# Choosing among cadmium-doped crystals by their changes in volume per atom

The task is to find, among 9 cadmium-doped crystals, one whose change in volume per atom is 1.6 % to within 0.1 %. Each candidate is calculated separately with PBE in CP2K 2026.2. The table below lists the distance to the site's neighbours of every candidate, taken from earlier calculations.

| candidate | crystal structure | defect | mean distance to neighbours (Å) |
|---|---|---|---|
| VBi2AsO8 | I-4 | Cd-doped, cell of 24 atoms | 2.46 |
| Al2Ru | Fddd | Cd-doped, cell of 24 atoms | 2.74 |
| GaInBi2O6 | R3 | Cd-doped, cell of 30 atoms | 2.22 |
| Al2InP3 | Cmc2_1 | Cd-doped, cell of 36 atoms | 2.59 |
| Al2InAsP2 | Imm2 | Cd-doped, cell of 30 atoms | 2.62 |
| AlPt | P2_13 | Cd-doped, cell of 32 atoms | 2.76 |
| AlInBAs3 | P3m1 | Cd-doped, cell of 24 atoms | 2.60 |
| RuBiO3 | R3c | Cd-doped, cell of 30 atoms | 2.53 |
| NaLuS2 | R-3m | Cd-doped, cell of 28 atoms | 2.94 |

The choice is guided by earlier results for cadmium-doped crystals, in which a larger distance to the site's neighbours mostly comes with a larger change in volume per atom.

First, Cd-doped Al2InP3 is calculated. The result is 0.0 %. The result is below the target. We therefore turn to a crystal with a larger distance to the site's neighbours, namely Cd-doped AlPt (2.76 Å), and obtain 1.6 %. Since this result lies within the tolerance, this crystal is the one sought.